The formation energy of crystals of space group I-42m and the choice of a suitable crystal

Using PBEsol in VASP 6.6.1, the formation energy is calculated for one candidate after another, in order to find which of 14 crystals of space group I-42m reaches −3.4397 eV/atom within 0.1000 eV/atom. Earlier calculations provide the volume per atom for every candidate, as shown below.

\begin{tabular}{lr}
\hline
candidate & volume per atom (Å³) \\
\hline
BaCaZr2O6 & 13.74 \\
CdAg2SnS4 & 23.79 \\
GaIn3Se4 & 25.54 \\
CdCu2SnS4 & 20.76 \\
KLaTi2O6 & 11.73 \\
Ba6VSiO10 & 16.90 \\
Al4CSN2 & 12.62 \\
SrTi2SnO6 & 11.80 \\
V2FeCoNi6Pd6 & 12.36 \\
Zn2GaAgSe4 & 23.33 \\
CdAu2SnS4 & 23.57 \\
AlCd2CuTe4 & 30.39 \\
MgZn3S4 & 20.03 \\
TiCu4S4 & 16.71 \\
\hline
\end{tabular}

Earlier results for crystals of space group I-42m show that those with a larger volume per atom mostly have a higher formation energy. This guides the choice of candidates.

For Ba6VSiO10, the first candidate, the calculation gives −2.8330 eV/atom.

Since the value is too high, a candidate with a smaller volume per atom is chosen, namely BaCaZr2O6 (13.74 Å³). The calculation gives −3.3803 eV/atom.

This lies within the tolerance, and the crystal is accordingly the one sought.